At which share of Si replaced by Ge does the volume per atom of SiO2 (P6_3/mmc) reach 16.87 Å³, within 0.20 Å³? Calculations with rigid-ion Morse in LAMMPS 22 Jul 2025 answer this. Each run must use one of the following settings: 0, 25, 50, 75 and 100 %.

Run 1 at 75 %: 19.83 Å³. To find the direction from a result that is too high, a second run is made at 50 %, giving 18.86 Å³.

The last step moved toward the target without reaching it. At 25 %, further on, the result is 17.94 Å³. The direction was right but the step too short. Going further, to 0 %, gives 17.01 Å³. The tolerance is met, which completes the search after four runs.

All runs from the steps above are collected here in the order of execution.

```
share replaced (%)  volume per atom (Å³)
75                                 19.83
50                                 18.86
25                                 17.94
0                                  17.01
```